# Screening crystals of space group P3m1 for a target Fermi velocity

To find which of 11 crystals of space group P3m1 reaches a Fermi velocity of 3.916 ×10⁵ m/s within 0.200 ×10⁵ m/s, candidates are calculated in turn with PBE in VASP 6.6.1.

The mean atomic mass is already known for each candidate and is listed in the following table.

| candidate | mean atomic mass (u) |
|---|---|
| GaSnPbH | 99.2 |
| ZrPbBiN | 130.4 |
| Cd2SbCl | 95.5 |
| TaGe2Sn | 111.2 |
| NiHgAsBr | 103.5 |
| TiWN | 81.9 |
| GaCuSe2 | 72.8 |
| GeSnPbC | 102.6 |
| FeCuSeO | 53.6 |
| ZrWC | 95.7 |
| GePb2C | 124.8 |

Among crystals of space group P3m1, a higher mean atomic mass has mostly gone together with a higher Fermi velocity in earlier results, and the search uses this as a guide. Starting with TaGe2Sn, we obtain 3.112 ×10⁵ m/s. To raise the value toward the target, we move to a higher mean atomic mass with GePb2C, whose mean atomic mass is 124.8 u. Its result is 3.833 ×10⁵ m/s. This crystal is therefore the one that was looked for, and the search ends here.